Finding the biaxial strain in the (001) plane that gives MgCdHF3 (Cmcm) a chosen minimum direct gap

For MgCdHF3 (Cmcm), the task is to find the biaxial strain in the (001) plane at which the minimum direct gap equals 4.440 eV to within 0.005 eV. The runs below are PBEsol calculations done in SIESTA 5.4.2. Keep in mind that the settings are fixed in advance. Only 0, +0.5, +1 and +1.5 % can be used.

As a starting point, we take +0.5 %. The result is 4.513 eV. We are above the target, but one run cannot tell us the direction. A second run at 0 % gives 4.548 eV. Following a straight line through the last two points, the target should lie near +1.54 %. So the next run is at +1.5 %, the closest setting, and gives 4.441 eV. With this result close enough to 4.440 eV, the search ends after three runs.